Calculations with PET-OMAD-S (UPET 0.3.1) were run on one candidate after the other to find which of 13 crystals that contain aluminium has an entropy at 298 K of 26.1 J/(K·mol of atoms), with a tolerance of 0.8 J/(K·mol of atoms). From earlier calculations, the volume per atom is already known for every candidate. These values are collected below.

```
candidate,structure,volume per atom (Å³)
Al4NiRh3,Im-3m,12.8
Al2SbP,R-3m,19.1
ScAlRh2,P4/mmm,14.5
AlAg,P-3m1,16.3
AlCuSe2,I-42d,21.3
ScAlN2,P-4m2,12.3
AlCoCu2,P4/mmm,11.4
AlIn2AsP2,I-4m2,24.5
Al3Ag,Cmmm,16.3
Al4CoOs3,Im-3m,13.0
Ti3AlN4,Pm-3m,9.2
AlGa2InP4,P-42m,21.4
AlB2N3,Cmc2_1,7.2
```

Among crystals that contain aluminium, a larger volume per atom has mostly gone with a higher entropy at 298 K in earlier results, and the choice of candidates follows this trend.

1. For Al3Ag, the first candidate, the result is 32.8 J/(K·mol of atoms).
2. The value lies above the target. The search therefore moves to ScAlN2, whose volume per atom of 12.3 Å³ is smaller, and obtains 13.9 J/(K·mol of atoms).
3. A straight line through the last two results puts the target at a volume per atom of about 14.9 Å³. Of the remaining candidates, ScAlRh2 comes nearest (14.5 Å³) and gives 27.7 J/(K·mol of atoms).
4. Joining the last two results by a straight line gives an estimated volume per atom of about 14.2 Å³, and Al4CoOs3, with 13.0 Å³, is the closest candidate left. Its result is 26.2 J/(K·mol of atoms).

This matches 26.1 J/(K·mol of atoms) within the tolerance, and the search ends with this crystal.